Screening films that contain tellurium by electron affinity

Using PBEsol+D3(BJ) in VASP, I calculated the electron affinity for one candidate at a time, to find which of 9 films that contain tellurium reaches 3.2 eV within 0.1 eV. All structures had first been relaxed with PBEsol, and the calculations were made on those.

From earlier calculations, the band gap of every candidate is already known. The values are as follows.

| candidate | crystal structure | film | band gap (eV) |
|---|---|---|---|
| Sb4Te3Se3(010) | C2/m | 8.3 Å | 0.84 |
| HgCdTe2(11-20) | P3m1 | 9.2 Å | 1.17 |
| LaBiTeO2(101) | – | 8 Å, La at the surface | 1.20 |
| Zn2TeS(11-20) | P3m1 | 4.0 Å | 2.94 |
| CaTe(001) | rock salt | 15.7 Å | 1.51 |
| K4TeSe(11-20) | R-3m | 8.3 Å | 1.73 |
| Na2Li2TeSe(11-20) | R3m | 7.1 Å | 2.21 |
| Bi2TeO2(101) | – | 8 Å, Bi at the surface | 0.95 |
| LiTeH(110) | Pmc2_1 | 7.4 Å | 2.65 |

Among films that contain tellurium, a larger band gap has mostly gone together with a smaller electron affinity in earlier results, and this guided the search.

Starting with Na2Li2TeSe(11-20), I obtained an electron affinity of 2.4 eV. The result being too low, the next candidate was CaTe(001), which has a smaller band gap (1.51 eV). It gave 3.1 eV. That result identifies the crystal I was looking for, and no further candidates were examined.